### Which of the crystals of space group Imm2 meets the minimum optical phonon frequency requirement

Among 11 crystals of space group Imm2, the task is to find one with a minimum optical phonon frequency of 34.12 cm⁻¹, within 4.00 cm⁻¹. The minimum optical phonon frequency is calculated with SevenNet-l3i5+D3(BJ) in SevenNet, one candidate at a time.

Previous calculations provide the bulk modulus for all candidates, summarised here.

```
candidate   bulk modulus (GPa)
SrCaHf2O6                164.2
Al5SbAs2P2                72.2
MgSc2PbO6                137.6
Al2GaBi3                  40.8
Ga5SbAs2P2                67.4
B5SbAs2P2                139.5
TaNbP2                   198.3
TaNbN2                   293.0
AlInCu2O4                157.7
ZnSiO3                   189.3
In7As3P3N                 65.8
```

The selection is guided by a trend seen in earlier results for crystals of space group Imm2: a higher bulk modulus mostly comes with a higher minimum optical phonon frequency. A first calculation for Al5SbAs2P2 gives a minimum optical phonon frequency of 61.66 cm⁻¹. This is too high, so the next candidate has a lower bulk modulus: Al2GaBi3, whose bulk modulus is 40.8 GPa. It gives 28.23 cm⁻¹. From the last two results, a straight line reaches the target at a bulk modulus of roughly 46.3 GPa. The remaining candidate closest to this is In7As3P3N, at 65.8 GPa, and it gives 36.33 cm⁻¹. This crystal meets the requirement, and the search ends here.